**Target mean nearest-neighbour distance in crystals that contain indium**

Among 14 crystals that contain indium, one with a mean nearest-neighbour distance of 2.059 Å, within 0.030 Å, is sought. The mean nearest-neighbour distance is obtained with MACE-MPA-0 in MACE, one candidate per run. The candidates and their known mean atomic mass are as follows.

| candidate | structure | mean atomic mass (u) |
|---|---|---|
| RbKInCuCl6 | F-43m | 51.56 |
| InCo4Ni2Sb | R-3m | 73.71 |
| InNi2Ge | Heusler | 76.21 |
| In2CdSe4 | Ama2 | 93.99 |
| Mg2GaIn3O8 | R-3m | 42.20 |
| InBi | wurtzite | 161.90 |
| Al2In2AsN3 | P3m1 | 50.07 |
| InCu2 | I4/mmm | 80.64 |
| AlGaIn6Se8 | Amm2 | 88.59 |
| InAu2 | I4/mmm | 169.59 |
| Al5In2 | R-3m | 52.08 |
| NaInO | P4_222 | 51.27 |
| AlGaIn2As4 | P3m1 | 78.25 |
| AlIn3N4 | C2/m | 53.43 |

To steer the search, the trend from earlier results for crystals that contain indium is used. Where the mean atomic mass is higher, the mean nearest-neighbour distance is mostly larger as well.

InCo4Ni2Sb is calculated first and gives 2.514 Å.

Above target. Next is Mg2GaIn3O8, chosen for its lower mean atomic mass (42.20 u), with the result 2.062 Å.

This crystal is the one that was looked for, and the search ends here.